A set surface energy sought among films with (11-20) faces

Task: find which of 11 films with (11-20) faces had a surface energy of 0.4 J/m², within 0.1 J/m². The surface energy was calculated with PET-OMAD-S in UPET, one candidate at a time. Known from previous calculations, the mean nearest-neighbour distance of the candidates was as follows.

| candidate | crystal structure | film | mean nearest-neighbour distance (Å) |
|---|---|---|---|
| GeSn3C2(11-20) | P3m1 | 7.5 Å | 2.223 |
| NbSiC2(11-20) | P6_3mc | 4.8 Å | 1.876 |
| MgZn2SeS2(11-20) | P3m1 | 7.9 Å | 2.322 |
| ZnHgTeSe(11-20) | R3m | 8.8 Å | 2.531 |
| AlGaSbP(11-20) | R3m | 8.2 Å | 2.415 |
| GeSnPb3C3(11-20) | P3m1 | 3.9 Å | 2.189 |
| Al4Bi2SbP(11-20) | P3m1 | 4.3 Å | 2.544 |
| Si3C(11-20) | R3m | 10.0 Å | 1.999 |
| Al3InN4(11-20) | P3m1 | 8.0 Å | 1.880 |
| ScInN2(11-20) | R-3m | 11.5 Å | 2.181 |
| MgTiO3(11-20) | R-3 | 7.6 Å | 1.879 |

Guide for the choice: in earlier results for films with (11-20) faces, those with a larger mean nearest-neighbour distance mostly had a lower surface energy.

The first crystal calculated was ScInN2(11-20), with a result of 2.2 J/m². Too high, so a crystal with a larger mean nearest-neighbour distance was taken next: Al4Bi2SbP(11-20) (mean nearest-neighbour distance 2.544 Å). It gave 0.4 J/m². Its result lay within the tolerance, so this was the crystal looked for. The search ended after two runs.